Which thickness of a film with (11-20) faces gives VC (WC type) a mean nearest-neighbour distance of 2.0139 Å, within 0.0030 Å? We find out by calculation with PBEsol in VASP. Runs are available only at 5.6, 7, 8.4 and 9.8 Å.

The search starts at 5.6 Å, which gives 1.9525 Å. The first run used an extreme setting. Its value is too low. Only settings on one side remain. The next run uses 8.4 Å. It gives 2.0011 Å. We moved in the right direction, but too little. The next setting, 9.8 Å, goes further. The result is 2.0120 Å. The target was 2.0139 Å. This result lies within the tolerance, so we stop after three runs.